The aim here is to find the biaxial strain in the (100) plane for which Nb2WMoO8 (C2/m) has a mean nearest-neighbour distance of 2.0100 Å, to within 0.0006 Å. Calculations were carried out with the unnamed plane-wave code at the PBE level. Runs are available at 0, +0.8, +1.6 and +2.4 % and at no other settings.

The initial setting of 0 % results in 2.0073 Å.

Because stretching a crystal usually moves its atoms apart, a result that is too low points towards +0.8 %. The calculation at that setting gives 2.0100 Å. This meets the target within the tolerance, and the search is therefore complete.